We are looking among 10 crystals of space group Pm-3m that contain chlorine for one with a linear thermal expansion coefficient at 300 K of 23.07 ×10⁻⁶/K, to within 0.80 ×10⁻⁶/K. Each candidate is calculated separately with PET-OMAD-S in UPET. Before starting, it helps to have the bulk modulus of each candidate at hand. These values come from earlier calculations:

```
candidate  bulk modulus (GPa)
Rb4Br3Cl                14.71
K4Br3Cl                 15.82
Li4BrCl3                34.03
Rb3KCl4                 16.70
KNa3Cl4                 23.01
Na4Br3Cl                21.79
Ba3SrCl8                32.63
K4BrCl3                 17.30
K4ICl3                  16.28
NaAg3Cl4                48.16
```

Among crystals of space group Pm-3m that contain chlorine, a higher bulk modulus mostly goes with a smaller linear thermal expansion coefficient at 300 K, according to earlier results. This tells us where to look first.

We start with Li4BrCl3, which gives 38.74 ×10⁻⁶/K. Too high. The next candidate is NaAg3Cl4, with a higher bulk modulus of 48.16 GPa, and it gives 23.47 ×10⁻⁶/K. This is close enough to the target of 23.07 ×10⁻⁶/K, and the search ends with this crystal after two runs.